## Cd2GeSnO6 (R3): the biaxial strain in the (0001) plane needed for a wanted density

Question: what biaxial strain in the (0001) plane gives Cd2GeSnO6 (R3) a density of 6.56 g/cm³, within 0.01 g/cm³? The runs below use PBE as implemented in VASP. I can run calculations only at the following settings: 0, +0.8, +1.6 and +2.4 %.

Starting at 0 %, I get 6.68 g/cm³. So far the result is too high. Because stretching a crystal usually lowers its density, the next run used +1.6 %. It gives 6.56 g/cm³. This meets the target within the tolerance, which ends the search after two runs.